Which of the films with (110) faces has the minimum direct gap we want

Take 8 films with (110) faces. We're looking for a minimum direct gap of 2.8 eV, to within 0.1 eV. We compute one candidate at a time, with RPBE in SIESTA 5.4.2. Earlier calculations gave the mean nearest-neighbour distance for every candidate. The table lists them.

```
candidate	crystal structure	film	mean nearest-neighbour distance (Å)
Sn4PbTe5(110)	I4/mmm	12.9 Å	3.065
AlN(110)	zinc blende	6.2 Å	1.845
ZrSiO4(110)	I4_1/amd	4.7 Å	1.755
SiGeO4(110)	I4_1md	4.3 Å	1.773
TiO2(110)	rutile	6.6 Å	1.870
LuN(110)	rock salt	10.1 Å	2.257
BSb(110)	zinc blende	7.4 Å	2.272
KNaAu2(110)	P4/mmm	5.3 Å	3.146
```

Here is a useful trend. Among films with (110) faces, when the mean nearest-neighbour distance is larger, the minimum direct gap is mostly smaller. Earlier results show this. We follow it.

Start with TiO2(110). It comes out at 2.3 eV. Below target. Next is ZrSiO4(110), whose mean nearest-neighbour distance is smaller, at 1.755 Å. We get 3.9 eV. Put a straight line through the last two results. It puts the target at a mean nearest-neighbour distance of about 1.834 Å. Of those left, AlN(110) comes closest, at 1.845 Å. It gives 2.8 eV. Good. This is the crystal we wanted.